**A target Debye temperature among crystals of space group I4/mmm**

Calculations with PBEsol in Quantum ESPRESSO 7.5 are made one candidate at a time, to find which of 10 crystals of space group I4/mmm has a Debye temperature of 466.13 K, within 8.00 K.

For every candidate, the mean nearest-neighbour distance is known from previous calculations:

| candidate | mean nearest-neighbour distance (Å) |
|---|---|
| Rb2MgF4 | 2.25 |
| Hf2Cu | 2.80 |
| LaRu2Si2 | 2.54 |
| AgAuSn | 2.76 |
| LaNi2Si2 | 2.49 |
| ZrFe2Si2 | 2.36 |
| LaCo2Si2 | 2.44 |
| Sr4Sb2O | 2.82 |
| Sr2HgN2 | 2.22 |
| ScZn2 | 2.70 |

Earlier results for crystals of space group I4/mmm show that those with a larger mean nearest-neighbour distance mostly have a lower Debye temperature, which helps guide the choice.

To begin, LaRu2Si2 is calculated. Its Debye temperature is 410.19 K. Since the value is below the target, LaCo2Si2 follows, its mean nearest-neighbour distance of 2.44 Å being smaller. It returns 465.70 K. That matches the target of 466.13 K, so this crystal is the one sought.